### Finding the right share of Zn replaced by Mg for a chosen density in Zn2SiSnO6 (R3)

The question here is which share of Zn replaced by Mg brings the density of Zn2SiSnO6 (R3) to 5.8 g/cm³, within 0.1 g/cm³. We answer it with PBEsol calculations in VASP. The choice is limited to the settings that can actually be calculated, namely 0, 25, 50, 75 and 100 %.

To begin with, a run at 75 % gives 5.1 g/cm³. It is too low so far, but one run alone cannot tell us which way to move. A second run at 25 % gives 5.8 g/cm³. That is close enough, and the search ends.